# Search among crystals that contain tellurium for a chosen effective hole mass

This section describes a search among 10 crystals that contain tellurium for an effective hole mass of 1.81 mₑ, within a tolerance of 0.03 mₑ. Each candidate was calculated in turn with PBE+D3(BJ) as implemented in the unnamed plane-wave code.

Below, the candidates are listed together with their band gap from earlier calculations.

<table>
<tr><th>candidate</th><th>structure</th><th>band gap (eV)</th></tr>
<tr><td>Ga3In3TeSe5</td><td>Cm</td><td>0.4</td></tr>
<tr><td>ZnPbTeSe</td><td>R3m</td><td>0.8</td></tr>
<tr><td>Al2GaInTeSe3</td><td>Cm</td><td>1.0</td></tr>
<tr><td>ScSbTe2S</td><td>R3m</td><td>0.7</td></tr>
<tr><td>In4TeSeS2</td><td>Cm</td><td>0.5</td></tr>
<tr><td>CdMoTeO6</td><td>P-42_1m</td><td>3.1</td></tr>
<tr><td>MoTeSe</td><td>P-6m2</td><td>0.6</td></tr>
<tr><td>W4Te3S5</td><td>Cm</td><td>0.7</td></tr>
<tr><td>W4Te3Se5</td><td>Cm</td><td>0.8</td></tr>
<tr><td>Al3Tl3TeSe5</td><td>Cm</td><td>0.6</td></tr>
</table>

In earlier results for crystals that contain tellurium, the band gap and the effective hole mass mostly rise together, so that a larger band gap goes with a larger effective hole mass. We use this to pick candidates. A first calculation for MoTeSe gives 0.79 mₑ. Since the result is too low, we moved to a larger band gap and calculated Al2GaInTeSe3 (1.0 eV), obtaining 0.29 mₑ. Here the rule of thumb does not hold: Al2GaInTeSe3 moves the result away from the target. Other factors besides the band gap evidently matter, and the search continues. Since the result is too low, we moved to a larger band gap and calculated CdMoTeO6 (3.1 eV), obtaining 1.82 mₑ. This crystal is the one we were looking for, and the search ends here.